**Finding the biaxial strain in the (100) plane at which SiGeSn (Imm2) reaches a given volume per atom**

Consider SiGeSn (Imm2). Calculations with GFN1-xTB in tblite 0.8.0 are used to find the biaxial strain in the (100) plane at which its volume per atom equals 25.44 Å³, to within 0.04 Å³. We are restricted to the settings -1.6, -0.8, 0, +0.8 and +1.6 %, and no other runs can be performed.

A first calculation at 0 % yields 25.74 Å³. At this stage the value is too high. It is known that stretching a crystal usually gives it more volume, and so the setting -0.8 % should bring the value closer to the target. The run gives 25.53 Å³. We are closer but not yet there, so we continue in the same direction to -1.6 %, where we find 25.33 Å³. No available setting meets the tolerance. The target of 25.44 Å³ lies between the results for the neighbouring settings -1.6 % and -0.8 %, but both miss it by too much. Of the two, -0.8 % comes closest, giving 25.53 Å³, and a straight-line interpolation between them places the target at about -1.16 %.